Using PBE in VASP, we look for the biaxial strain in the (001) plane that gives ZrO2 (P4_2/nmc) a band gap of 4.10 eV, within 0.03 eV. We are restricted to the settings -2, -1, 0, +1 and +2 %, since these are the only ones for which calculations can be run.

The first run, at 0 %, gives 4.02 eV.
Since the value is too low and a single run gives no direction, a further run follows at -1 %. It gives 4.11 eV.
That is within the tolerance, and the search stops here.
An interpolation between the runs places the exact value of 4.10 eV at about -0.89 %.